### Which value of the biaxial strain in the (010) plane brings ReMo3S8 (Pmm2) to the wanted mean nearest-neighbour distance

I wanted to find the biaxial strain in the (010) plane at which ReMo3S8 (Pmm2) has a mean nearest-neighbour distance of 2.3937 Å (tolerance 0.0007 Å), so I ran VASP 6.6.1 with r2SCAN+D3(BJ) at several settings. Runs are possible only at -1.6, -0.8, 0, +0.8 and +1.6 %.

I began with 0 %, which gave 2.3903 Å.

The value so far was too low. Since stretching a crystal usually moves its atoms apart, I knew which side to go to, and the next run at +0.8 % gave 2.3936 Å. Close enough to the target, so I stopped here.